# Finding the volume per atom that gives CaF2 (fluorite) a chosen pressure

At which volume per atom does the pressure of CaF2 (fluorite) reach 6.4 GPa, within 0.3 GPa? Calculations with BLYP in VASP 6.6.1 answer this. The search is limited to the settings 12.764, 13.036, 13.308 and 13.579 Å³, since runs are possible there and nowhere else.

The search starts at 13.036 Å³. The result is 8.5 GPa. So far the result is too high. It is known that a smaller volume means a higher pressure. This points to 13.579 Å³ as the next setting, which gives 4.3 GPa. Drawing a straight line through the last two results puts the target near 13.31 Å³. The next run is at 13.308 Å³, the nearest setting available, and gives 6.3 GPa. That lies within the tolerance around the target of 6.4 GPa. The search stops here.